Among 8 point defects in crystals that contain tantalum, one with a change in volume per atom of 0.162 %, within 0.040 %, is sought. Candidates are calculated one at a time with PBE+D3(BJ) in VASP 6.6.1.

The following table gives, for each candidate, the distance to the site's neighbours obtained in earlier calculations.

```
candidate   crystal structure                      defect  mean distance to neighbours (Å)
TaMoSe4                 P-3m1   P-doped, cell of 36 atoms                           2.4405
TaMoSe2S2                P3m1   N-doped, cell of 24 atoms                           2.0131
TaW3Se8                 P-6m2                     12.5% P                           2.4149
TaWSe2S2                 P3m1   I-doped, cell of 24 atoms                           2.7462
TaSn2Se6                P-3m1  Bi-doped, cell of 36 atoms                           2.8131
Ta2Mo2TeS7                 Cm                    7.14% As                           2.5584
TaS2                     R-3m   P-doped, cell of 24 atoms                           2.4628
TaReW2Se8                Pmm2   V-doped, cell of 24 atoms                           2.5014
```

In point defects in crystals that contain tantalum, as earlier results show, the change in volume per atom mostly rises with the distance to the site's neighbours, being larger where the distance to the site's neighbours is larger, and the choice follows this.

For TaW3Se8 with 12.5% P, the first candidate, the change in volume per atom comes out as −1.742 %. This result is too low, so a crystal with a larger distance to the site's neighbours is taken next: I-doped TaWSe2S2, with a distance to the site's neighbours of 2.7462 Å. It gives 0.139 %. This crystal is therefore the one sought, found after two runs.